Aim: find the share of Sb replaced by As at which Al8In2Sb5P5 (Cm) has a lattice parameter c of 11.843 Å (tolerance 0.020 Å). Method: PBE, run in VASP 6.6.1. Calculations are limited to the settings 0, 20, 60, 80 and 100 %.

Starting at 60 % gives 11.568 Å. That is below the target. With only one point the direction is unclear, so a second run at 100 %, giving 11.383 Å. From a linear estimate the target lies at about 1 %. The run at 0 %, as near as is available, gives 11.840 Å. This is close enough to 11.843 Å, so the search ends here, after three runs.